# Which pressure gives Al3In2As3P2 (R3m) the wanted maximum zone-centre phonon frequency without LO shift

I want to know at which pressure the maximum zone-centre phonon frequency without LO shift of Al3In2As3P2 (R3m) reaches 447 cm⁻¹, within 2 cm⁻¹. I answer this with PBEsol calculations in the unnamed code. The available runs cover 0, 2, 4 and 8 GPa and nothing in between.

I start at 2 GPa and get 436 cm⁻¹. The result lies below the target. I do not yet know which way to go, so I try 8 GPa, which gives 468 cm⁻¹.

The linear estimate from the last two points is 4.1 GPa. I take 4 GPa as the nearest available setting. It gives 448 cm⁻¹. That is within the tolerance, so I ended the search here after three runs.